### Determination of the pressure at which K4CdAs2 (R-3m) attains a given band gap

For K4CdAs2 (R-3m), the band gap depends on the pressure. The aim is to find the setting that gives 0.80 eV within a tolerance of 0.02 eV, and PBEsol calculations in SIESTA are used for this. All structures used here had been relaxed beforehand, with r2SCAN. Calculations can be carried out at the following settings only: 0, 2, 4 and 6 GPa.

The first run, at 0 GPa, gives 0.65 eV. A result that is too low was obtained at the extreme setting used first. Hence only the settings on the remaining side need be considered. With 2 GPa, the value 0.81 eV is found.

The result agrees with the target within the tolerance, so the search is stopped after two runs. Interpolation between the calculated points places exactly 0.80 eV at roughly 1.88 GPa.